Target: an effective hole mass of 1.7 mₑ, within 0.1 mₑ. Candidates: 8 crystals of three elements. Each is calculated in turn with r2SCAN+rVV10, using VASP. The geometries come from a prior relaxation with rVV10.

Each candidate's minimum direct gap, as found in earlier calculations, is given in the table.

```
candidate          minimum direct gap (eV)
SrSnO2 (Cmc2_1)                        1.2
WMo3Se12 (Pm)                          0.4
WMo3S12 (Pm)                           1.1
In2SiS3 (P-1)                          2.0
WMo3O12 (Pm)                           2.7
Ge2As2Te5 (P-3m1)                      0.4
HfIn2Se3 (P2_1/m)                      0.4
ZrSn3S8 (P-3m1)                        1.8
```

Guide: among crystals of three elements, earlier results link a larger minimum direct gap with a larger effective hole mass in most cases.

HfIn2Se3 is calculated first and gives 0.3 mₑ.

The value falls short of the target, so the choice moves to a larger minimum direct gap. WMo3O12 (2.7 eV) gives 1.7 mₑ.

The search is over: this is the crystal sought. Total: two runs.